The question is which pressure brings the volume per atom of NbRuN2 (P3m1) to 12.29 Å³ within 0.02 Å³. I calculate this with PBE in VASP. I can give results for 0, 3, 6 and 9 GPa only, since these are the settings at which runs are possible.

My first run is at 0 GPa and yields 12.60 Å³. So far the result is too high, and pressure lowers the volume per atom. I therefore tried 3 GPa next and got 12.43 Å³.

The last two runs, joined by a straight line, point to about 5.5 GPa. I take 6 GPa as the nearest setting and obtain 12.28 Å³. That is close enough to the target of 12.29 Å³, and the search ends here.